The question was at which pressure the lattice parameter c of NaZnHCl2 (Pmmm) would come to 6.867 Å, with a tolerance of 0.040 Å. Calculations with PBEsol in VASP were used to answer it. Runs could be carried out only at 0, 5, 10, 15 and 20 GPa.

We started at 0 GPa, which gave 6.981 Å.
So far the value had been too high. It is established that pressure usually shortens the lattice parameters, so 10 GPa was chosen for the next run, and it gave 6.660 Å.
The last two runs, joined by a straight line, pointed to about 3.6 GPa. The next run was therefore made at 5 GPa, the nearest available setting, and gave 6.789 Å.
The results for 0 GPa and 5 GPa lay on opposite sides of 6.867 Å, and these two settings are next to each other in the list, so no further setting was left to try. Neither result was within the tolerance. The closest was 5 GPa, giving 6.789 Å, and a straight-line estimate between them came to about 3.0 GPa.